We look for the pressure at which AlNiCu2 (F-43m) has a minimum optical phonon frequency of 183.9 cm⁻¹. A deviation of up to 0.8 cm⁻¹ is accepted. Each run is an rVV10 calculation with the unnamed plane-wave code. Runs can be done at 0, 1.5, 3 and 6 GPa and nowhere else. Any answer has to come from one of these settings.

At 0 GPa, the first calculation gives 168.3 cm⁻¹. The opening run used one end of the settings. Its value is below what we want. Only the settings on one side can help now. With 1.5 GPa, the result is 172.4 cm⁻¹. Drawing a straight line through the last two results gives about 5.7 GPa. The next run is at 6 GPa, the nearest option. The result is 184.0 cm⁻¹. That is within the tolerance of the target. The search ends here.

All runs from this page are collected here. They appear in the order they were made.

```
pressure (GPa)  min. optical phonon at Γ (cm⁻¹)
0                                         168.3
1.5                                       172.4
6                                         184.0
```